This section searches for the biaxial strain in the (10-10) plane that brings the volume per atom of ScAlIn2O6 (R3) to 11.09 Å³, within 0.02 Å³. All runs use PET-OMAD-S in UPET. Only the settings -1.2, 0, +1.2 and +2.4 % are open to us for calculations.

The search starts at 0 %, where the result is 11.23 Å³. The current value is too high, and stretching a crystal usually gives it more volume. The next setting is therefore -1.2 %. It returns 11.08 Å³. The search stops here, with two runs in total, because this value matches 11.09 Å³ closely enough. An interpolation between the runs gives about -1.12 % as the setting for exactly 11.09 Å³.